I searched for the strain along [010] under uniaxial stress at which the band gap of HfSi2N4 (Pm) comes to 2.077 eV, with a tolerance of 0.010 eV, running LDA in SIESTA 5.4.2. I can only run the calculations at -3, -2, -1 and 0 %, so the answer has to come from one of those settings.

My first run was at 0 %, which gives 2.372 eV. With the first run placed at one end of the range of settings and its result too high, all remaining candidates lie on a single side. Among them, −2 % comes next, and it gives 2.178 eV. The straight line through the last two results hits the target around −3.0 %. The closest setting is −3 %, and that gives 2.075 eV. That falls inside the tolerance, and the search took three runs in total.